My goal was a volume per atom of 11.262 Å³ for ScNbO4 (P2/c), within 0.030 Å³, by adjusting the biaxial strain in the (001) plane. I did the calculations in VASP at the PBEsol level. Any run I do has to be at one of -2, -1, 0, +1 and +2 %, as no other settings are possible.

At 0 %, the first result was 11.532 Å³. The last result was too high, and since stretching a crystal usually gives it more volume, -2 % was the sensible next setting. That run gave 11.264 Å³. Close enough to the target, so I stopped here.